Which of the crystals of space group C2 has the desired maximum zone-centre phonon frequency without LO shift?

One at a time, 16 crystals of space group C2 are examined with PBE in VASP 6.6.1 to find a crystal whose maximum zone-centre phonon frequency without LO shift comes to 183.19 cm⁻¹, within 40.00 cm⁻¹.

Each candidate's mean atomic mass is known from the outset and appears in the table below.

```
candidate    mean atomic mass (u)
Li2HfWO6                       47
CsRbGa2S4                      61
In2HgAs2Br2                   106
ZnHg2Te3                      142
W2MoSi4Ge2                     80
Li2TaNbO6                      38
YAlSi2O7                       26
ZnHg2Se3                      117
LiScAs2O7                      29
Ge2Se3S                        69
AlGaN2O8                       21
CdHg2Te3                      149
Al2B3P5                        24
Mg2Se3C2O3                     36
LiScBi2O7                      53
Si3CO8                         19
```

Earlier results for crystals of space group C2 show that those with a higher mean atomic mass mostly have a lower maximum zone-centre phonon frequency without LO shift, and this guides the choice among the candidates.

For W2MoSi4Ge2, the first crystal examined, the result is 390.25 cm⁻¹.

The last result lies above the target, which points to a crystal with a higher mean atomic mass. In2HgAs2Br2, at 106 u, produces 233.24 cm⁻¹.

Linear estimation gives a mean atomic mass of about 114 u for the target. Among the candidates left, ZnHg2Se3 lies nearest at 117 u, and its result is 224.27 cm⁻¹.

The result exceeds the target, and the search turns to a higher mean atomic mass. The choice is ZnHg2Te3, at 142 u, which yields 183.07 cm⁻¹.

With this value close to 183.19 cm⁻¹, the search has found its crystal after four runs.